Among 12 crystals of space group Cm, we look for one with an effective electron mass of 0.34 mₑ, to within 0.02 mₑ. Candidates are calculated one after another with LDA in GPAW. All calculations start from structures that had been relaxed with PBEsol.

Table: minimum direct gap for each candidate, taken from earlier calculations.

| candidate | minimum direct gap (eV) |
|---|---|
| AlIn4As2P3 | 0.458 |
| MgZn3Hg2Te6 | 0.295 |
| MgZnSe2 | 1.639 |
| CsPTeH2O3 | 2.555 |
| Be3CdTe4 | 1.748 |
| Al3InO6 | 1.717 |
| Al12BiSb4AsP6 | 0.421 |
| Bi4Te3S3 | 0.517 |
| Al3GaO6 | 3.316 |
| AlGaIn2O6 | 1.511 |
| Ga3InP4 | 1.069 |
| Al2GaInO6 | 2.833 |

Among crystals of space group Cm, a larger minimum direct gap mostly goes with a larger effective electron mass, as earlier results show. The search uses this to pick candidates. For the first candidate, Ga3InP4, the result is 0.10 mₑ. The result is too low. With a larger minimum direct gap of 2.555 eV, CsPTeH2O3 is next and gives 0.62 mₑ. The linear estimate from the last two results places the target near a minimum direct gap of 1.755 eV. The closest candidate left is Be3CdTe4 (1.748 eV), which yields 0.43 mₑ. Linear estimate for the minimum direct gap: about 1.366 eV. The nearest remaining candidate, AlGaIn2O6 at 1.511 eV, gives 0.22 mₑ. A straight line through the last two results puts the target at a minimum direct gap of about 1.646 eV. Of the remaining candidates, MgZnSe2 comes nearest, at 1.639 eV, and gives 0.13 mₑ. The result for MgZnSe2 moved away from the target, against the rule of thumb. So the minimum direct gap is not all that counts, and the search goes on. To raise the value, a larger minimum direct gap was needed. Al3InO6, with a minimum direct gap of 1.717 eV, came next and gave 0.33 mₑ. Its value matches the target of 0.34 mₑ within the tolerance, so this is the crystal we were looking for.